The goal is the pressure at which HfWO5 (Pmn2_1) has an effective electron mass of 0.68 mₑ, to within 0.01 mₑ. Each run uses TPSS in VASP. Runs are possible only at 0, 4, 8 and 16 GPa.

At 16 GPa, the result is 0.60 mₑ.

The value from the first run is too low. That run used an extreme setting, so every remaining setting lies on one side. We try 4 GPa next and get 0.68 mₑ.

This is within the tolerance. The search ends.